At which strain along [001] under uniaxial stress does the volume per atom of CdF2 (fluorite) reach 12.840 Å³, within 0.008 Å³? PBEsol calculations in GPAW are used to find out. The accessible settings are limited to -3, -2, -1 and 0 %.

At 0 %, the first calculation yields 12.952 Å³. The search moves to −1 %, because the value is too high and stretching a crystal usually gives it more volume. The result there is 12.895 Å³. A straight line through the last two results puts the target near −2.0 %. We run the nearest available setting, −2 %, and get 12.838 Å³. The tolerance is met, and the search concludes.